The search covers 9 point defects in crystals that contain oxygen. The goal is a maximum gap near the Fermi level of 1.170 eV, within 0.050 eV. One by one, candidates get a PBE calculation in CP2K.

Earlier calculations supply one number per candidate: its change in volume per atom. The table gives these numbers.

```
candidate  crystal structure                                                             defect  change in volume (%)
WO3                     Im-3                                                             25% Nb                 2.876
HfGeSn2O8               Imm2                                                           16.7% Bi                 2.132
SiGeO4                  Cmmm  Sb-doped, +1% biaxial strain in the (001) plane, cell of 24 atoms                 5.155
HfTi3O8                 P2/m                                                            6.25% N                 1.022
SnPb2O4             P4_2/mbc                                         Al-doped, cell of 28 atoms                −4.298
LaTa2AgO7              I-4m2                                         Nb-doped, cell of 44 atoms                 0.094
GeO2                P4_2/mnm                                         In-doped, cell of 24 atoms                 5.357
HfSiO4                 F-43m                                         Ag-doped, cell of 24 atoms                −2.661
ScAlCu2O4               P2/m                                                           12.5% Cd                 1.966
```

The choice follows a trend seen in earlier results for point defects in crystals that contain oxygen. In these crystals, the maximum gap near the Fermi level mostly falls as the change in volume per atom rises. A larger change in volume per atom usually means a smaller maximum gap near the Fermi level.

The search begins with Al-doped SnPb2O4. The calculation gives 1.968 eV.

The result is above the target. We turn to a crystal with a larger change in volume per atom: Nb-doped LaTa2AgO7, at 0.094 %. Its result is 1.488 eV.

A linear estimate puts the ideal change in volume per atom at about 3.004 %. Among those left, WO3 with 25% Nb is nearest with 2.876 %. It gives 0.920 eV.

Fitting a straight line to the last two results gives a change in volume per atom of about 1.652 %. So ScAlCu2O4 with 12.5% Cd is next, at 1.966 %. Its result is 1.142 eV.

This is the crystal the search was looking for.